Goal: a surface energy of 3.0 J/m², within 0.1 J/m², among 13 films with (10-10) faces. Candidates are calculated singly with PET-OMAD-S in UPET.

From earlier calculations, the candidates have the following mean nearest-neighbour distances:

```
candidate       crystal structure    film  mean nearest-neighbour distance (Å)
RhTe2(10-10)            CdI2 type  13.5 Å                               2.6063
Mg5In(10-10)                P-62m  14.4 Å                               3.1145
InP(10-10)               wurtzite  14.4 Å                               2.5166
MoSiC2(10-10)              P6_3mc  10.7 Å                               1.8860
ZrMo2N3(10-10)             P6_322   4.3 Å                               2.0570
Ta2NbC3(10-10)              P-3m1   8.2 Å                               2.0853
CdSe(10-10)              wurtzite   7.4 Å                               2.5674
MoB2(10-10)              P6_3/mmc   5.0 Å                               1.8077
Hf2S(10-10)              P6_3/mmc   8.8 Å                               2.5357
HfNbAlC(10-10)              P-3m1   8.3 Å                               2.3099
ZrTiN2(10-10)                R-3m   4.5 Å                               1.9892
TaCr2(10-10)             P6_3/mmc   4.2 Å                               2.3929
NiAgSn2(10-10)              P-3m1  10.8 Å                               2.5816
```

Among films with (10-10) faces, a larger mean nearest-neighbour distance mostly goes with a lower surface energy, as earlier results show. The search uses this to pick candidates.

1. The calculation for CdSe(10-10), the first candidate, gives 0.3 J/m².
2. The result is too low. With a smaller mean nearest-neighbour distance of 1.8077 Å, MoB2(10-10) is next and gives 3.0 J/m².

This is the crystal sought. It was found after two runs.